# Screening crystals that contain aluminium for a desired maximum zone-centre phonon frequency without LO shift

Calculations with MACE-MPA-0 in MACE are made for one candidate after another, to find which of 12 crystals that contain aluminium has a maximum zone-centre phonon frequency without LO shift of 724 cm⁻¹ within 20 cm⁻¹.

Values of mean nearest-neighbour distance from prior calculations are available for all candidates:

```json
[
  {"candidate": "TaAl8CuRh2 (Cmmm)", "mean nearest-neighbour distance (Å)": 2.57},
  {"candidate": "AlAuS2 (P-3m1)", "mean nearest-neighbour distance (Å)": 2.53},
  {"candidate": "Al4Ni3Pt (R3)", "mean nearest-neighbour distance (Å)": 2.45},
  {"candidate": "AlCu2Au (Heusler)", "mean nearest-neighbour distance (Å)": 2.64},
  {"candidate": "AlGa4As4P (I-4m2)", "mean nearest-neighbour distance (Å)": 2.45},
  {"candidate": "Ga3AlAs4 (P3m1)", "mean nearest-neighbour distance (Å)": 2.48},
  {"candidate": "AlNi2Si (P4/mmm)", "mean nearest-neighbour distance (Å)": 2.46},
  {"candidate": "AlH3 (R-3c)", "mean nearest-neighbour distance (Å)": 1.73},
  {"candidate": "SrZrAl2O6 (I-42m)", "mean nearest-neighbour distance (Å)": 2.00},
  {"candidate": "SrHfAl2O6 (R32)", "mean nearest-neighbour distance (Å)": 1.97},
  {"candidate": "ScAl3Ga2N6 (P3m1)", "mean nearest-neighbour distance (Å)": 1.94},
  {"candidate": "Nb6AlPt (Pm-3)", "mean nearest-neighbour distance (Å)": 2.66}
]
```

Earlier results for crystals that contain aluminium show that those with a larger mean nearest-neighbour distance mostly have a lower maximum zone-centre phonon frequency without LO shift. This guides the choice of candidates.

The first candidate is AlGa4As4P, whose maximum zone-centre phonon frequency without LO shift comes out as 344 cm⁻¹.

Since the result is too low, SrZrAl2O6 is chosen next for its smaller mean nearest-neighbour distance of 2.00 Å. The result is 731 cm⁻¹.

This matches the target of 724 cm⁻¹ within the tolerance, so the search is complete.